Finding the pressure that gives AgBr (rock salt) a chosen mean nearest-neighbour distance

The question is at which pressure the mean nearest-neighbour distance of AgBr (rock salt) reaches 2.9139 Å. A tolerance of 0.0030 Å is allowed. Calculations with GFN1-xTB in tblite 0.8.0 answer it. We can run the calculation at 0, 1, 2 and 4 GPa, and at no other setting.

The search begins at 0 GPa. This gives 2.9292 Å. The value so far is too high. We know that pressure usually brings the atoms closer together. The next setting is therefore 1 GPa. It gives 2.9121 Å. The result is close enough to 2.9139 Å. No further run is needed.